Search over share of Ag replaced by Cu for a specified mean nearest-neighbour distance of CoAg (WC type)

We require the share of Ag replaced by Cu that brings the mean nearest-neighbour distance of CoAg (WC type) to 2.501 Å (tolerance 0.010 Å). Runs were made with GPAW 26.7.0 at the LDA level. For this study, calculations are possible at 0, 25, 50, 75 and 100 % and at no other setting.

We began at 100 %, which gives 2.429 Å. Starting from an extreme setting produced a value that is too low, so every remaining candidate lies on the opposite side. Running 50 % next yields 2.468 Å. The last two runs, joined by a straight line, point to about 8 %. The run at 0 %, the nearest available, gives 2.639 Å. The results at 0 % and 50 % straddle the target. A run at 25 %, in between, gives 2.531 Å. Neither 25 % nor 50 % gives a result within tolerance, although the target of 2.501 Å lies between them and no setting sits between the two. The closer of the pair is 25 %, with 2.531 Å. Interpolating linearly gives an estimate of about 37 %.